**GeSn2C (P-4m2): strain normal to the plane against biaxial strain in the (001) plane**

Target: strain normal to the plane of GeSn2C (P-4m2) at -1.11 % ± 0.20 %. Variable: biaxial strain in the (001) plane. Method PBEsol, program Quantum ESPRESSO 7.5. Runs are available only at -2, -1, +1 and +2 %.

Run 1, at -2 %: 1.91 %. Because a crystal that is stretched in a plane usually gets thinner across it, a value that is too high calls for a step toward -1 %. Run at -1 %: 0.97 %.

A line through the last two results gives about +1.2 %. Nearest setting is +1 %, result -1.00 %. This is within the tolerance around the target of -1.11 %, so the search ends here after three runs.